## Which of the crystals of three elements has the wanted effective hole mass

This entry searches 10 crystals of three elements for one with an effective hole mass of 0.614 mₑ, within 0.050 mₑ. Each candidate is calculated in turn with PBE in GPAW. Before these calculations, all structures had been relaxed with PBEsol.

From earlier calculations, the candidates have the following values of band gap.

<table>
<tr><th>candidate</th><th>band gap (eV)</th></tr>
<tr><td>Cu2AuI3 (P3m1)</td><td>0.6</td></tr>
<tr><td>Mg2PBr (P-6m2)</td><td>0.7</td></tr>
<tr><td>Ag2SeBr6 (Fm-3m)</td><td>0.9</td></tr>
<tr><td>YAlO3 (cubic perovskite)</td><td>2.9</td></tr>
<tr><td>AlIn3O6 (Cm)</td><td>1.2</td></tr>
<tr><td>HfPbO3 (P4mm)</td><td>2.2</td></tr>
<tr><td>Zn3CdO4 (Pm)</td><td>0.3</td></tr>
<tr><td>ZrSi5N8 (Pm)</td><td>2.7</td></tr>
<tr><td>SnSiO4 (P321)</td><td>2.3</td></tr>
<tr><td>Li5AgCl6 (P-3m1)</td><td>3.3</td></tr>
</table>

In earlier results for crystals of three elements, the ones with a larger band gap mostly had a larger effective hole mass as well. This serves as a guide for the search.

The first candidate is Zn3CdO4, and its effective hole mass comes out as 0.267 mₑ.

The value falls short, so the search turns to Mg2PBr, whose band gap is larger at 0.7 eV. Its result is 0.605 mₑ.

So this is the crystal in question, and the search stops after two runs.